For GaBP2 (P3m1), we search for the biaxial strain in the (0001) plane that brings the minimum direct gap to 1.755 eV within 0.020 eV. Each run is an HSE06@PBE calculation in GPAW 26.7.0. The crystal structures had been relaxed with PBEsol before these calculations. Only the settings -1, 0, +1 and +2 % can be computed, and the search is restricted to these values.

We start at 0 % and obtain 1.859 eV.

The value is above the target. With only one point we cannot tell the direction, so we try -1 % next and get 1.964 eV.

From the last two runs, a linear estimate gives about +1.0 %. At +1 %, the nearest available setting, the result is 1.745 eV.

With this result inside the tolerance, the search is complete. It took three runs in total.

All runs from this section are summarised below, listed in the order in which they were done.

```
strain (%)  minimum direct gap (eV)
0                             1.859
-1                            1.964
1                             1.745
```